# A search of crystals that contain phosphorus for a specified formation energy

Among 11 crystals that contain phosphorus, one is sought whose formation energy equals -0.903 eV/atom within 0.030 eV/atom. The candidates are calculated one after the other with PBEsol in ABINIT.

Earlier calculations give the following values of volume per atom for the candidates.

```
candidate  structure  volume per atom (Å³)
Ga3InP4        P-4m2                 21.37
GaInP2           R3m                 22.75
MgBe2P2        P-3m1                 14.08
Al3PN2          P3m1                 13.17
Al2InP2N        Imm2                 18.18
In3AsPN         Imm2                 22.48
GaBP2            R3m                 15.68
GaIn2Sb2P       P3m1                 29.47
Al2GaP2N          Cm                 16.49
Nb2PC       P6_3/mmc                 13.34
SrZn2AsP        P3m1                 20.79
```

Among crystals that contain phosphorus, a larger volume per atom has in earlier results mostly gone with a higher formation energy, and the search is guided accordingly.

1. The first candidate is GaBP2, whose formation energy comes out as -0.162 eV/atom.
2. The result lies above the target. The next choice is therefore Al3PN2, whose volume per atom of 13.17 Å³ is smaller. Its result is -0.900 eV/atom.

As this agrees with the target value of -0.903 eV/atom within the tolerance, this crystal is the one sought.